You wanted to know at which strain along [001] under uniaxial stress IrO2 (rutile) has a c-axis product of resistivity and mean free path of 16.78 ×10⁻¹⁶ Ω m², to within 0.10 ×10⁻¹⁶ Ω m². I ran r2SCAN in the unnamed code at several settings to find out. Only -3, -1.5, 0, +1.5 and +3 % are available as settings for these runs.

At +1.5 %, the first result was 15.55 ×10⁻¹⁶ Ω m². Too low, but with only one run I couldn't tell which way to move. A second run at -1.5 % gave 16.77 ×10⁻¹⁶ Ω m². This lands close enough to the target of 16.78 ×10⁻¹⁶ Ω m², and the search ended after two runs.